# On the choice of share of Al replaced by In for a given longitudinal speed of sound of AlFeCo2 (Heusler)

Calculations with MACE-MPA-0, performed in MACE, are used to determine the share of Al replaced by In at which the longitudinal speed of sound of AlFeCo2 (Heusler) equals 6.38 km/s to within 0.08 km/s. Within this study, a crystal can be evaluated at 0, 33.3, 66.7 and 100 % only.

At 66.7 %, the initial calculation yields 5.82 km/s. The result lies below the target. To establish which way to proceed, the calculation is repeated at 0 %, with the result 7.02 km/s. According to a linear estimate based on the last two runs, the target should be met at about 36 %. At 33.3 %, the nearest setting that can be used, the result is 6.40 km/s. This agrees with the target of 6.38 km/s within the tolerance, and the search ends after three runs.